Out of 10 crystals of space group P3m1, which has a band gap of 2.70 eV, within 0.10 eV? I computed candidates one after another with LDA in ABINIT 10.8.3. Relaxation was done separately, with PBE. Candidates and their known mean atomic mass:

```json
[
  {"candidate": "Ba2SrTi3O9", "mean atomic mass (u)": 43},
  {"candidate": "Al2GaSbN4", "mean atomic mass (u)": 38},
  {"candidate": "Al3InP4", "mean atomic mass (u)": 40},
  {"candidate": "Al3Ga2BN6", "mean atomic mass (u)": 26},
  {"candidate": "YGaN2", "mean atomic mass (u)": 47},
  {"candidate": "AlGa2AsP2", "mean atomic mass (u)": 51},
  {"candidate": "SiC7", "mean atomic mass (u)": 14},
  {"candidate": "SiSn7", "mean atomic mass (u)": 107},
  {"candidate": "Ge3Sn", "mean atomic mass (u)": 84},
  {"candidate": "AlBN2", "mean atomic mass (u)": 16}
]
```

Among crystals of space group P3m1, those with a higher mean atomic mass have mostly had a smaller band gap in earlier results. That guides which candidate to try.

Starting with Ge3Sn: 0.00 eV. Fell short. Next, Al3Ga2BN6, whose mean atomic mass is lower at 26 u, gives 2.84 eV. By a linear estimate the target needs a mean atomic mass of about 29 u. I ran Al2GaSbN4 (38 u), the nearest remaining, and got 0.00 eV. The search stops here with no candidate found. Both the data so far and the guiding rule point to a mean atomic mass between 26 u and 38 u. No untried crystal has one in that range. The closest after three runs was the value for Al3Ga2BN6, 2.84 eV.